### A crystal with a chosen formation energy among crystals of space group P-6m2

This search covers 12 crystals of space group P-6m2. The target formation energy is -1.21 eV/atom, within 0.05 eV/atom. Candidates are calculated one after the other with SevenNet-l3i5+D3(BJ) in SevenNet.

The candidates, with their known mean atomic mass:

```
candidate	mean atomic mass (u)
Ga2SeS	63
InAlN2	42
GaInSe2	86
ScAlN2	25
YAlN2	36
AlGaIn2O6	42
WTeSe	130
Ga2TeSe	87
GaInTe2	110
KCdHCO3	30
AlB3As4	45
GaInS2	62
```

Among crystals of space group P-6m2, a higher mean atomic mass mostly goes with a higher formation energy, according to earlier results. We use this to choose the next candidate.

First candidate: InAlN2. Its formation energy comes out at -0.40 eV/atom. Too high. So the next candidate has a lower mean atomic mass. This is KCdHCO3, at 30 u. Result: -1.22 eV/atom. The result is within the tolerance. This crystal is the answer. The search took two runs.